This search looks for the pressure that brings the mean nearest-neighbour distance of B2PN (P-6m2) to 1.6726 Å within 0.0007 Å. All runs use rev-vdW-DF2 in VASP. The available settings are 0, 1.5, 3, 4.5 and 6 GPa, and runs at settings in between are not possible.

A first run at 0 GPa comes out at 1.6857 Å. The value so far is too high. Because pressure usually brings the atoms closer together, the next run uses 3 GPa, which gives 1.6787 Å. Using a straight line through the two latest results gives about 5.6 GPa, and the run at 6 GPa, the nearest setting, gives 1.6726 Å. Being within the tolerance, this result concludes the search.